Finding the biaxial strain in the (010) plane at which Tl2CO3 (C2/m) reaches a target minimum direct gap

The question is at which biaxial strain in the (010) plane the minimum direct gap of Tl2CO3 (C2/m) reaches 2.505 eV, within 0.003 eV. This can be answered with calculations using PBEsol in VASP. Of all the settings one might want, only 0, +1.5, +3 and +4.5 % can actually be computed.

Starting at 0 %, the calculation gives 2.512 eV. The first run used a setting at one end of the range, and its value came out too high. That leaves only the settings on one side, so the next run uses +3 %. It gives 2.415 eV. The target lies between the results at 0 % and +3 %, so the next run is at +1.5 %, between the two. It gives 2.504 eV. That is within tolerance of the target, so the search stops here. For reference, interpolation between the runs puts exactly 2.505 eV at about +1.31 %.